Finding the pressure that gives CaCO3 (Ama2) the band gap we want

We run GPAW 26.7.0 with HSE06@PBE on CaCO3 (Ama2) and change the pressure until the band gap lands on 6.38 eV, within 0.02 eV. We take the crystal structures as relaxed beforehand with PBE, and compute everything here on top of them. The settings we can actually compute are 0, 2.5, 5 and 10 GPa, and that is the full list.

Running first at 0 GPa, we get 6.71 eV. Starting at an end of the range, we get a value that is too high. That leaves one direction to search in. 5 GPa comes next and gives 6.55 eV.

A straight line through the last two runs hits the target at about 10.3 GPa. The nearest setting we can use is 10 GPa, and it gives 6.38 eV. We now hit 6.38 eV within the tolerance, which finishes the search after three runs.

Below, the runs appear in the order we made them, each one as described above.

```
pressure (GPa)  band gap (eV)
0                        6.71
5                        6.55
10                       6.38
```